The target is a band gap of 1.756 eV, with a tolerance of 0.080 eV. There are 12 crystals that contain gallium to choose from. Each band gap comes from an HSE03 calculation in VASP. The structures used here come from an earlier relaxation with PBEsol. For every candidate, the mean atomic mass is already available. The list follows.

| candidate | structure | mean atomic mass (u) |
|---|---|---|
| GaB3SbN3 | R3m | 33.24 |
| GaIn4SbAs4 | I-4m2 | 95.05 |
| Ga3SbAs2 | I-4m2 | 80.13 |
| GaIn2N3 | P-3m1 | 56.90 |
| ScAlGaN3 | I4mm | 30.61 |
| AlGaAuP3 | P3m1 | 64.43 |
| GaIn2As3 | P-3m1 | 87.35 |
| YSc4GaN6 | P4mm | 35.21 |
| GaInSb2 | P-4m2 | 107.02 |
| GaAlAs2 | I-42d | 61.64 |
| Ga2AsP | R3m | 61.34 |
| Ga3InAs4 | P-43m | 77.96 |

For crystals that contain gallium, earlier data link mean atomic mass and band gap in opposite directions. A higher mean atomic mass mostly comes with a smaller band gap. The search follows this link.

The first crystal tried is Ga3SbAs2, with a band gap of 0.732 eV. The value falls short of the target. The search moves to a lower mean atomic mass. GaIn2N3 has 56.90 u and gives 1.329 eV. A straight line through the last two results puts the target at a mean atomic mass of about 40.28 u. Of the crystals left, YSc4GaN6 comes nearest, with 35.21 u. It gives 0.797 eV. The result for YSc4GaN6 moved away from the target, against the rule of thumb. So the mean atomic mass is not all that counts. The search goes on. Since that falls short, we go for a lower mean atomic mass. ScAlGaN3, with a mean atomic mass of 30.61 u, gives 1.720 eV. This crystal is the one that was searched for.